This search concerns InS (single layer): which biaxial strain in its plane brings its film height to 4.890 Å, within 0.010 Å? Each run is a calculation with PBEsol in GPAW 26.7.0. The available settings are limited to 0, +1.5, +3 and +6 %, and no runs can be made at other values.

The search begins at 0 %, with a result of 5.155 Å. Since the first run was made at an extreme setting and returned a value that was too high, the search can continue in one direction only. The next run used +3 % and gave 5.027 Å. A linear estimate through the two latest runs gives about +6.2 %. The run at the nearest setting, +6 %, yields 4.896 Å. The target is 4.890 Å, and this result falls within the tolerance. The search ends after three runs.